Task: find the biaxial strain in the (0001) plane at which Ga4As3P (R3m) has a volume per atom of 23.24 Å³ (tolerance 0.03 Å³). Calculations are run with PET-OMat-S in UPET. The available settings are limited to -0.5, 0, +0.5 and +1 %.

Run 1, at 0 %: 23.05 Å³. Because stretching a crystal usually gives it more volume, and the value obtained so far is too low, the search was moved to +1 %. This run gave 23.42 Å³. The last two runs, joined by a straight line, put the target near +0.51 %. At +0.5 %, the nearest available setting, 23.24 Å³ is obtained. The target of 23.24 Å³ is met at +0.5 % (23.24 Å³). Total: three runs.